Finding a crystal with a given change in volume per atom among point defects in crystals that contain selenium

Among 13 point defects in crystals that contain selenium, the one with a change in volume per atom of -2.94 % is to be found, to within 0.20 %. The candidates are calculated one at a time in VASP with rev-vdW-DF2. The distance to the site's neighbours of each candidate is known from earlier calculations and is listed in the following table.

```
candidate    crystal structure                                                             defect  mean distance to neighbours (Å)
Bi3TeSe2                  P3m1                                                             25% Cl                             2.97
HfTaSe4                  P-3m1                                         Nb-doped, cell of 24 atoms                             2.64
MoSe2                 P6_3/mmc                                          W-doped, cell of 24 atoms                             2.54
PtSnSe4                   P2/m                                         Zr-doped, cell of 24 atoms                             2.71
GaIn3Te2Se2               P3m1                                         Bi-doped, cell of 32 atoms                             2.93
W2Mo2SeS7                 P3m1                                                            4.76% P                             2.42
BiSbTeSe2                   Cm                                          P-doped, cell of 30 atoms                             2.73
W3MoTe4Se4                  Pm                                                             25% Br                             2.62
NbMoTe2Se2               P-6m2                                         Fe-doped, cell of 24 atoms                             2.49
VSbSe4                   P-6m2  W-doped, +2% biaxial strain in the (0001) plane, cell of 24 atoms                             2.58
WTeSe                    P-6m2                                                           12.5% Ta                             2.78
PdPtSe2S2                  P-1                                                             25% Br                             2.74
HfSnSe2S2                 P3m1                                         Fe-doped, cell of 24 atoms                             2.45
```

The choice of candidates can be guided by earlier results for point defects in crystals that contain selenium. In those, the change in volume per atom was mostly larger when the distance to the site's neighbours was larger. The calculation is first made for Bi3TeSe2 with 25% Cl, giving 1.38 %. The result lies above the target. For this reason Fe-doped HfSnSe2S2 is taken next, as its distance to the site's neighbours is smaller (2.45 Å). A value of -3.05 % is obtained. Since the result is close enough to the target, -2.94 %, this crystal is taken as the answer.